The goal is a volume per atom of 14.32 Å³, within 0.10 Å³, for MgZnO2 (P-4m2). The setting to adjust is the share of Mg replaced by Hg, and each run uses PBEsol in VASP. For this exercise, the available settings are limited to 0, 33.3, 66.7 and 100 %.

At 0 %, the first run gives 11.85 Å³. Since the starting setting was an extreme one and its result came out too low, the search can only move in one direction. Trying 66.7 % gives 13.52 Å³. From a linear estimate based on the last two runs, the target lies near 99 %. The closest setting we can use is 100 %, giving 14.38 Å³. That is close enough to 14.32 Å³ to lie within the tolerance, so the search stops after three runs.